At which pressure does the mean nearest-neighbour distance of PbTe (rock salt) reach 3.235 Å, to within 0.003 Å? Calculations with PET-OMat-S in UPET answer the question. The available runs cover 0, 0.5, 1, 1.5 and 2 GPa and nothing in between.

The search opens at 0 GPa, where the result is 3.286 Å. It is known that pressure usually brings the atoms closer together. With the current value too high, the search moves to 1 GPa and obtains 3.257 Å.

The result is closer, but not yet at the target, so we continue to 2 GPa and get 3.234 Å. This result falls inside the tolerance, and the search stops here. Exactly 3.235 Å would lie at about 1.957 GPa, judging by interpolation between the runs.